Search over 13 crystals that contain mercury. Target effective hole mass: 1.326 mₑ within 0.040 mₑ. Each candidate is a separate GLLB-SC calculation in GPAW 26.7.0. Structures come from an earlier relaxation with r2SCAN.

The following table gives the band gap of each candidate. All values come from earlier calculations.

```
candidate           band gap (eV)
Mg5HgS6 (P3m1)                2.7
MgCdHgTe3 (P3m1)              0.8
ZnCdHgTe3 (Imm2)              0.6
BaSrHgP2 (Cmc2_1)             1.1
MgZnCd2Hg2Te6 (C2)            1.0
MgIn4HgS8 (F-43m)             2.0
AlInHgTe2S2 (C2)              1.6
HgS (P3_221)                  2.8
ZnHgSeS (P3m1)                0.9
Cd5HgSeS5 (Cm)                1.7
MgHgS2 (R3m)                  1.8
Zn2CdHg2PbS6 (P1)             1.5
CdHgS2 (R3m)                  0.9
```

Known trend for crystals that contain mercury: band gap and effective hole mass mostly rise together. The choice of candidates follows this.

The first candidate is MgCdHgTe3. Its effective hole mass comes out as 0.195 mₑ. The value is too low, so the search moves to a larger band gap. HgS has 2.8 eV, and its result is 1.330 mₑ. The target was 1.326 mₑ. This crystal meets it. No further candidates are needed.